Target: a mean nearest-neighbour distance of 2.7570 Å for TiAl (P4/mmm), within 0.0030 Å. Setting to vary: strain along [100] under uniaxial stress. Each value is calculated with MACE-MPA-0 in MACE 0.3.16. Only -2, -1, 0, +1 and +2 % can be used as settings.

At 0 %, the first run gives 2.8126 Å. So far the value is too high. Physics helps here: stretching a crystal usually moves its atoms apart. The next run therefore uses -1 % and gives 2.7845 Å. The linear estimate from the last two runs is about -2.0 %. We take -2 %, the closest available setting. The result is 2.7564 Å. That is close enough to 2.7570 Å. We stop here.

For reference, the full list of runs follows. They are in the order they were done.

| strain (%) | mean nearest-neighbour distance (Å) |
|---|---|
| 0 | 2.8126 |
| -1 | 2.7845 |
| -2 | 2.7564 |